Finding the share of B replaced by Al at which the distance to the site's neighbours of NbB2 (P6/mmm) is 1.802 Å, within 0.010 Å, took several PET-OMat-S calculations in UPET 0.3.1, which I describe below. Runs are possible only at 0, 2.78, 6.25 and 12.5 %, so that is the set of settings to choose from.

The first run, at 6.25 %, gave 2.011 Å. The value was too high. A single run says nothing about the direction, so the second run went to 2.78 %, where the result was 2.008 Å.

This was in the right direction but still short, so I continued to 0 % and got 1.801 Å. Since this lies within the tolerance, the search was complete after three runs.